To find the pressure at which CsAu (CsCl type) had a minimum direct gap of 2.3 eV, within 0.1 eV, a series of PBE0 calculations was run in Quantum ESPRESSO 7.5. Relaxation of the crystal structures had been carried out beforehand with PBEsol. Only the settings 0, 1.5, 3 and 4.5 GPa were available for the runs.

The search began at 1.5 GPa, which gave 2.0 eV. Too low a value had been obtained, and with only one run the direction was unclear. At 4.5 GPa, the second run gave 1.6 eV. A linear estimate from the last two runs put the target at about -0.7 GPa, so the next run was made at the nearest available setting, 0 GPa. It gave 2.3 eV. The search was therefore finished, having reached 2.3 eV within the tolerance.